Calculations with PET-OMat-S in UPET are used to find the pressure at which SrO (rock salt) has a change in volume per atom of -10.71 %, to within 0.40 %. No settings other than 4, 8, 12 and 16 GPa were considered in the runs.

A first run at 8 GPa gives -7.68 %. As the result is too high and its dependence on the setting is not yet known, 4 GPa is tried as a second point. It yields -4.24 %. Linear estimation from the last two results gives about 11.5 GPa. At 12 GPa, the nearest setting available, -10.57 % is obtained. With this, the tolerance is satisfied. In total, three runs were made.